Selecting from crystals of three elements by maximum zone-centre phonon frequency without LO shift

The maximum zone-centre phonon frequency without LO shift should be 407.3 cm⁻¹, within 30.0 cm⁻¹. Candidates: 16 crystals of three elements, calculated in turn with PET-MAD-S 1.6 in UPET. Already available for all candidates is the mean atomic mass:

| candidate | mean atomic mass (u) |
|---|---|
| Ag4Br3Cl (Pm-3m) | 88.3 |
| Sc5GaN6 (C2/m) | 31.5 |
| In3BN4 (Cm) | 51.4 |
| Cu2HN (R3m) | 35.5 |
| Pt2SiGe (Pmn2_1) | 122.7 |
| ZrTaN2 (C2/m) | 75.0 |
| GaInSb2 (R3m) | 107.0 |
| PtSn3S8 (R-3m) | 67.3 |
| Hf3P2S3 (P-62m) | 86.7 |
| HfWO5 (Pmn2_1) | 63.2 |
| Ti3Nb3Ga2 (Pmm2) | 70.2 |
| CdPd2Pt (C2/m) | 130.1 |
| K2GeBr6 (P4/mnc) | 70.0 |
| SrCdF4 (P4/nmm) | 46.0 |
| NaAgO (half-Heusler) | 49.0 |
| Al2SbAs (Pmn2_1) | 62.7 |

Among crystals of three elements, a higher mean atomic mass has mostly gone with a lower maximum zone-centre phonon frequency without LO shift in earlier results. The search uses this to pick candidates.

1. First candidate: ZrTaN2, maximum zone-centre phonon frequency without LO shift 672.8 cm⁻¹.
2. Too high. Hf3P2S3, whose mean atomic mass is 86.7 u, is higher in mean atomic mass and gives 403.3 cm⁻¹.

This crystal is the one that was looked for, and the search ends.